Calculations with r2SCAN in GPAW were run to find the thickness of a film with (110) faces that brought the ionisation energy of GaAs (zinc blende) to 5.25 eV within 0.02 eV. All calculations used structures previously relaxed at the PBE level. No runs could be made outside the settings 4.1, 8.2, 12.2 and 16.3 Å.

The first run, at 12.2 Å, gave 5.20 eV. This was too low. With only one run, the direction was not yet known, so a second run was made at 8.2 Å. It gave 5.26 eV. That value lay within the tolerance, and the search was closed.